The question addressed is at which pressure the mean nearest-neighbour distance of AgCl (rock salt) reaches 2.7843 Å, within 0.0080 Å. This is answered by PBE calculations in VASP 6.6.1. Only the settings 0, 2, 4, 6 and 8 GPa are available for the runs.

A first run was made at 0 GPa, giving 2.8028 Å.

It is known that pressure usually brings the atoms closer together. As the current value is too high, 4 GPa is chosen for the next run, and a value of 2.7317 Å is obtained.

As the target is enclosed by the runs at 0 GPa and 4 GPa, the setting 2 GPa between them was chosen. It gave 2.7635 Å.

Between the neighbouring settings 0 GPa and 2 GPa, the results pass the target of 2.7843 Å, yet neither is within the tolerance. It is estimated by linear interpolation that the target is reached at about 0.9 GPa. The closest value obtained is 2.8028 Å, with 0 GPa.

The runs reported so far are collected in the following table, in the order in which they were made.

```
pressure (GPa)  mean nearest-neighbour distance (Å)
0                                            2.8028
4                                            2.7317
2                                            2.7635
```